The question for Sc2AlInO6 (R3) is at which pressure its mean nearest-neighbour distance reaches 1.958 Å, within 0.001 Å. We answer it with PBEsol calculations in the unnamed plane-wave code. The setup allows runs at 0, 2, 4 and 6 GPa only, and nothing in between.

Our first calculation was done at 0 GPa. It gives 1.978 Å.

Our current value was too high. Physics helps here: pressure usually brings the atoms closer together. That fixes the side of the next setting, 4 GPa, and the run there gave 1.964 Å.

A linear estimate from the two most recent runs gives about 5.7 GPa. The nearest available setting is 6 GPa, which yields 1.958 Å.

This lies close enough to the target value of 1.958 Å, so no further runs are needed.